Search among crystals that contain aluminium for a given minimum direct gap

This search looks for a minimum direct gap of 2.8 eV, within 0.2 eV, among 13 crystals that contain aluminium. Each candidate is calculated in turn, using PW91 in FLEUR MaX-R8.1. Structure relaxation was done with PBE prior to the calculations listed here. Candidates and their known mean atomic mass:

```
candidate                 mean atomic mass (u)
ScAlN2 (R-3m)                            24.99
AlN (rock salt)                          20.49
GaAlN2 (P-4m2)                           31.18
YAlO3 (cubic perovskite)                 32.78
Al2GaP2N (I-4m2)                         33.27
YAlO3 (R-3c)                             32.78
AlInO3 (R-3c)                            37.96
AlInO3 (R3c)                             37.96
YScAlN3 (P3m1)                           33.81
Al2S3 (R-3c)                             30.03
AlCuTe2 (I-42d)                          86.43
Al3GaO6 (R3)                             24.67
Al3InSb4 (Pmm2)                          85.35
```

Among crystals that contain aluminium, a higher mean atomic mass mostly goes with a smaller minimum direct gap. Earlier results show this, and the search uses it.

We start with AlInO3 (R-3c). It gives 2.0 eV.

This is too low. So a crystal with a lower mean atomic mass is next: Al2S3, with 30.03 u. It gives 2.7 eV.

This is the crystal the search looked for.